Which pressure gives the wanted lattice parameter a for CaPd2 (cubic Laves)

This search looks for the pressure that gives CaPd2 (cubic Laves) a lattice parameter a of 7.5510 Å. The tolerance is 0.0200 Å. Each run uses r2SCAN in VASP 6.6.1. Only 0, 4, 8 and 12 GPa can be used. Other settings are not available for runs.

First run: at 4 GPa, the value is 7.5906 Å. The value so far is too high. It is known that pressure usually shortens the lattice parameters. The next setting is therefore 12 GPa. It gives 7.4486 Å.

A linear estimate from the last two runs points to about 6.2 GPa. The closest setting that can be used is 8 GPa. The result there is 7.5147 Å. 4 GPa and 8 GPa are neighbouring settings. The target of 7.5510 Å lies between their results. Neither result is within the tolerance. The closest is 8 GPa, at 7.5147 Å. A straight line between the two results reaches the target at about 6.1 GPa.